# Worked example: finding the biaxial strain in the (001) plane at which SiSe2 (Ibam) reaches a chosen effective hole mass

In this exercise we ask at which biaxial strain in the (001) plane the effective hole mass of SiSe2 (Ibam) reaches 1.37 mₑ, within 0.01 mₑ. We answer it with r2SCAN+D3(BJ) calculations in GPAW. Only the settings -1.5, -0.75, 0, +0.75 and +1.5 % are open to us, so we work with these.

Run one is at +0.75 % and yields 1.32 mₑ.

Too low so far. To see which way the value moves, we make a second run at +1.5 %, which gives 1.37 mₑ.

That is close enough to the target of 1.37 mₑ, and we can stop.